## Which of the crystals of space group P-3m1 has the wanted elastic constant C11?

Exercise: which of 15 crystals of space group P-3m1 has an elastic constant C11 of 200 GPa, within 20 GPa? The elastic constant C11 is calculated with PET-OMAD-S in UPET 0.3.1, one candidate at a time.

From earlier calculations, each candidate has a known mean nearest-neighbour distance. The table gives them.

\begin{tabular}{lr}
\hline
candidate & mean nearest-neighbour distance (Å) \\
\hline
ZrTiMo4N6 & 2.151 \\
YNbBe2SiGe & 2.378 \\
CuAu2Sn3 & 2.699 \\
SrMg2As2 & 2.769 \\
Hf2MoN3 & 2.196 \\
HfTi2C2N & 2.168 \\
ZrTa5C6 & 2.226 \\
Ga3Ni2 & 2.414 \\
CdPb2S3 & 2.833 \\
AlAg & 2.739 \\
SnPb2Te2S & 3.055 \\
Hf4Mo2CN5 & 2.185 \\
Al3Cu & 2.647 \\
SrMg2Sb2 & 2.956 \\
LaAl2N3 & 2.161 \\
\hline
\end{tabular}

Among crystals of space group P-3m1, a larger mean nearest-neighbour distance mostly goes with a lower elastic constant C11. This is known from earlier results, and it guides our choice.

The search begins with Hf4Mo2CN5, which gives 454 GPa.

The value is above the target. The next candidate should have a larger mean nearest-neighbour distance. We take Al3Cu, whose mean nearest-neighbour distance is 2.647 Å. The result is 127 GPa.

Too low. We move to a smaller mean nearest-neighbour distance and choose Ga3Ni2 (2.414 Å). This gives 205 GPa.

The search ends here, since this crystal is the one we looked for.